Among 8 crystals that contain mercury, one with an effective hole mass of 0.152 mₑ, within 0.020 mₑ, is sought. Each candidate gets a separate PBEsol calculation in GPAW. The geometries used here were relaxed with PBE in an earlier step.

From earlier calculations, the candidates have the following minimum direct gaps:

| candidate | structure | minimum direct gap (eV) |
|---|---|---|
| CdHg5Te6 | C2 | 0.66 |
| MgZn2HgTe4 | P-4m2 | 0.61 |
| Cu2HgSiS4 | I-4 | 0.53 |
| Zn3HgS4 | P3m1 | 0.66 |
| ZnCdHgS3 | P3m1 | 0.34 |
| Zn2CdHgS4 | P3m1 | 0.59 |
| MgZn2HgS4 | P3m1 | 0.85 |
| ZrHgB2O6 | R-3 | 3.04 |

Within crystals that contain mercury, earlier results indicate that the effective hole mass is mostly larger where the minimum direct gap is larger. This guides which candidate comes next.

The first run, on ZrHgB2O6, yields 1.080 mₑ.

A smaller minimum direct gap should lower the result, so Cu2HgSiS4 (0.53 eV) follows and gives 0.284 mₑ.

This is too high, so the next candidate has a smaller minimum direct gap: ZnCdHgS3, at 0.34 eV. It gives 0.153 mₑ.

That matches the target of 0.152 mₑ, so this is the crystal sought. The search ends after three runs.